For CsF (rock salt), the pressure that gives a longitudinal speed of sound of 3.23 km/s, within 0.02 km/s, is sought here with PET-OMAD-S in UPET 0.3.1. The accessible settings are limited to 0, 1, 2 and 3 GPa, and no intermediate values can be run.

A first run at 0 GPa yields 2.91 km/s. Because the opening run used the extreme setting and fell short of the target, the remaining options all lie on one side of it. Next in line is 2 GPa, with a result of 3.16 km/s. Using a straight line through the last two runs, the estimate is about 2.6 GPa. The nearest setting, 3 GPa, yields 3.27 km/s. No setting meets the tolerance. The target of 3.23 km/s lies between the results for 2 GPa and 3 GPa, which are neighbouring settings, but neither result is close enough. The closest is 3 GPa, with 3.27 km/s. A straight line between the two results reaches the target at about 2.6 GPa.

The table below gives every run from this study in the order it was carried out.

```
pressure (GPa)  longitudinal speed of sound (km/s)
0                                             2.91
2                                             3.16
3                                             3.27
```